### Adjusting biaxial strain in the (11-20) plane to reach a target maximum zone-centre phonon frequency without LO shift in GaP (R-3m)

The aim is to find the biaxial strain in the (11-20) plane at which the maximum zone-centre phonon frequency without LO shift of GaP (R-3m) reaches 448.14 cm⁻¹, within 2.00 cm⁻¹, using PBEsol calculations in the unnamed code. At present, the calculations can be carried out at -1, 0, +1 and +2 % only.

A first run at 0 % comes out at 458.73 cm⁻¹. As the value is above the target and the direction is not yet known, a run at -1 % follows. The result is 469.23 cm⁻¹. The linear estimate through the last two points is about +1.0 %. At +1 %, the nearest setting available, the result is 447.90 cm⁻¹. Here the result falls within the tolerance around the target 448.14 cm⁻¹, and the search ends.